Target: a minimum direct gap of 2.37 eV, within 0.20 eV. Candidates: 10 crystals that contain sodium. Method: PBEsol in Quantum ESPRESSO, one calculation per candidate. Here is the mean atomic mass of every candidate, which is known beforehand.

| candidate | mean atomic mass (u) |
|---|---|
| K2Na2Br2O (I4/mmm) | 42.85 |
| NaAsF6 (R-3) | 26.49 |
| NaAgH2O2 (P2_12_12) | 27.48 |
| NaZnHCl2 (Pmmm) | 32.06 |
| NaClO4 (P4_2/nmc) | 20.41 |
| CsNaH2O2 (Pm) | 31.65 |
| Cs5NaSe3 (P-62m) | 102.72 |
| NaLiLa2Sn4O12 (Pm) | 48.73 |
| NaBiS2 (Fdd2) | 74.02 |
| KNaMg2As2 (P4mm) | 43.42 |

In earlier results for crystals that contain sodium, a smaller minimum direct gap mostly came with a higher mean atomic mass, so the mean atomic mass serves as a guide.

The search opens with CsNaH2O2, and the result is 2.62 eV. Too high, so the next pick has a higher mean atomic mass. That is NaZnHCl2, at 32.06 u, and it comes out at 3.34 eV. Against the rule of thumb, NaZnHCl2 took the result further from the target. Clearly mean atomic mass is not the whole story, and we continue. Being above the target, this points to a higher mean atomic mass, so we try NaLiLa2Sn4O12 at 48.73 u. It yields 2.33 eV. That matches 2.37 eV closely enough, so this crystal is the one.